Share of Ac replaced by La needed for the target volume per atom of Ac (fcc)

The task is to find the share of Ac replaced by La giving Ac (fcc) a volume per atom of 37.8 Å³, to within 0.5 Å³. Runs are done with r2SCAN in the unnamed plane-wave code. Runs are possible only at 0, 25, 50, 87.5 and 100 %.

Run 1 at 0 % gives 46.1 Å³. Result of the first run: too high, at the end of the range of settings. The search therefore continues on the one remaining side, with 50 %, which gives 41.3 Å³. A straight line through the last two results meets the target at about 86 %, so we run at the nearest available setting, 87.5 %, and get 37.9 Å³. This is close enough to the target, and the search ends after three runs.